# Locating the strain along [100] under uniaxial stress at which TiTaO4 (I-4m2) attains a given maximum atomic spin moment

For TiTaO4 (I-4m2), the strain along [100] under uniaxial stress is sought at which the maximum atomic spin moment equals 0.646 μB to within 0.004 μB. The calculations employ PBE and were run in VASP. The runs are restricted to -1.5, 0, +1.5 and +3 %, and no other settings are available.

The initial run was made at 0 % and produced 0.659 μB. The value exceeds the target, but from one run it cannot be told which way to go. A second calculation at −1.5 % was carried out for this reason and yielded 0.667 μB. A linear estimate from the last two results places the target at about +2.4 %. The run was made at +3 %, the closest setting available, and yielded 0.544 μB. Since the target falls between the values obtained at 0 % and +3 %, an intermediate setting, +1.5 %, was chosen next. The result was 0.649 μB. The search is therefore complete, having required four runs in total. If the runs are interpolated, 0.646 μB exactly is expected at approximately +1.54 %.